Consider MnB (Cmcm). Calculations with PBEsol in VASP 6.6.1 are used to find the biaxial strain in the (010) plane at which its Fermi velocity equals 2.685 ×10⁵ m/s, to within 0.002 ×10⁵ m/s. In this exercise the calculations can be carried out only at the settings -1.6, -0.8, 0, +0.8 and +1.6 %, so the answer must be chosen from among these values.

We begin at 0 % and obtain 2.659 ×10⁵ m/s.

The value is below the target. Since one run alone does not show the direction, we try −1.6 % next and obtain 2.578 ×10⁵ m/s.

If the last two results are joined by a straight line, the target falls at about +0.51 %. We calculate at +0.8 %, the available setting nearest to it, and get 2.678 ×10⁵ m/s.

That moved towards the target without reaching it, so the next run goes on to +1.6 % and yields 2.684 ×10⁵ m/s.

This is within the tolerance of the target, so the search ends here.

The table below lists all the runs described above, in the order in which they were made.

```
strain (%)	mean Fermi velocity (×10⁵ m/s)
0	2.659
-1.6	2.578
0.8	2.678
1.6	2.684
```